## Choice of biaxial strain in the (001) plane for a target volume per atom in GeSnO4 (P2_1/c)

The question is which biaxial strain in the (001) plane gives GeSnO4 (P2_1/c) a volume per atom of 10.984 Å³, allowing a deviation of 0.020 Å³. I answer it with the unnamed code, at the PBE level. I can only run calculations at the following settings: -0.8, 0, +0.8 and +1.6 %.

I start at 0 % and obtain 11.107 Å³.

With the value too high at this point, I use the fact that stretching a crystal usually gives it more volume. Accordingly I run -0.8 % next, which gives 10.993 Å³. This meets the target of 10.984 Å³ within the tolerance, so no further run is needed.